Locating a target band gap for Al2CS (R3m) by scanning the thickness of a film with (11-20) faces

Using Quantum ESPRESSO at the PBE+D2 level, we search for the thickness of a film with (11-20) faces that brings the band gap of Al2CS (R3m) to 1.83 eV within 0.05 eV. Prior to these calculations, the geometries were relaxed using PBE. Runs are available at 3.5, 6.9, 10.4 and 13.8 Å and at no intermediate values.

We start at 10.4 Å and obtain 0.95 eV. This is too low, and one run does not indicate the direction, so a second run at 13.8 Å follows. It gives 0.87 eV. Reversing direction, we run at 3.5 Å and obtain 1.84 eV. The result agrees with the target of 1.83 eV within the tolerance, and the search is complete.

The table below collects every run reported here, ordered as carried out.

| thickness (Å) | band gap (eV) |
|---|---|
| 10.4 | 0.95 |
| 13.8 | 0.87 |
| 3.5 | 1.84 |